### Search over biaxial strain in the (001) plane for a target mean nearest-neighbour distance in Ba2HfTiO6 (P4/mmm)

Task for Ba2HfTiO6 (P4/mmm): tune the biaxial strain in the (001) plane until the mean nearest-neighbour distance hits 2.214 Å, within 0.001 Å. All runs use MACE-MPA-0 in MACE. The only settings we can calculate are 0, +1.2, +2.4 and +3.6 %.

We begin with 0 %, which yields 2.197 Å. We know that stretching a crystal usually moves its atoms apart. With the value too low, the next setting is +1.2 %, and it returns 2.206 Å. A straight line through the last two runs reaches the target at about +2.3 %. The nearest available setting is +2.4 %, and it gives 2.214 Å. The result falls within the tolerance, and the search ends.